Searching crystals that contain gallium for a set formation energy

Of 16 crystals that contain gallium, we looked for one with a formation energy of -2.3659 eV/atom to within 0.0500 eV/atom, calculating the formation energy with PBE in VASP 6.6.1 for one candidate at a time.

Earlier calculations had given the volume per atom for every candidate, as listed below.

```
candidate      structure  volume per atom (Å³)
AlGa2InAs2N2        P3m1                  18.4
Y3Ga2Ni6           Im-3m                  16.0
Al5Ga3SbP7            Cm                  21.9
Sc4GaN5              R3m                  14.1
GdGa3B4O12           R32                  10.0
Zr2GaNi12Sn11      P-6m2                  16.3
Ga3InBi3P            R3m                  31.5
YAl4GaN6            P3m1                  12.0
Ga2In2As3P            C2                  25.7
ZrHf2Ga6Co2         Pmmn                  16.1
YGaP2              P-4m2                  26.0
AlGa5As5N             Pm                  21.2
Al2GaPN2            P2_1                  13.6
LuGa2Pd             Cmmm                  19.2
DyGa2Ni3           P-62m                  15.1
GaInP2            Pmn2_1                  23.5
```

In earlier results for crystals that contain gallium, the formation energy was mostly higher when the volume per atom was larger. The candidates were chosen with this in mind. For the first candidate, Sc4GaN5, the formation energy came out as -1.3485 eV/atom. The result was above the target, so YAl4GaN6 came next, at a smaller volume per atom of 12.0 Å³. It gave -1.1406 eV/atom. The step to YAl4GaN6 led away from the target, against expectation, so the volume per atom did not tell the whole story. The search continued. Since the result was too high, we chose GdGa3B4O12, with a smaller volume per atom of 10.0 Å³. It gave -2.3611 eV/atom. With this result the crystal was identified, and the search was complete.